AlAs (wurtzite): solving for the biaxial strain in the (0001) plane at a wanted density

The aim is the biaxial strain in the (0001) plane at which AlAs (wurtzite) has a density of 3.61 g/cm³ (tolerance 0.02 g/cm³). Runs were done with r2SCAN in VASP. The setting can only take the values -3, -1.5, 0, +1.5 and +3 %.

I began at -3 % and got 3.88 g/cm³. The value so far is too high. Since stretching a crystal usually lowers its density, the next setting to try is -1.5 %, which gives 3.79 g/cm³. A straight line through the last two runs hits the target at about +1.5 %. The nearest available setting is +1.5 %, which gives 3.61 g/cm³. This meets the target within the tolerance. Total: three runs.